This section determines the thickness of a film with (100) faces at which the mean nearest-neighbour distance of IrRu (C2/m) reaches 2.5584 Å, within 0.0040 Å, using PBEsol calculations in the unnamed code. Runs can be carried out at 4.4, 8.8, 13.2 and 17.5 Å, and at no other setting.

Starting at 17.5 Å, the calculation returns 2.6429 Å. The value from the first run, made at the end of the available range, is too high. The search accordingly moves to the settings that remain on one side, beginning with 13.2 Å, which gives 2.6340 Å. The value moved toward the target without reaching it, and the search continues further at 8.8 Å, which gives 2.6291 Å. The last step moved in the right direction but not far enough, so the next run is made at 4.4 Å. It gives 2.5596 Å. The target of 2.5584 Å is thereby met within the tolerance, and the search ends after four runs.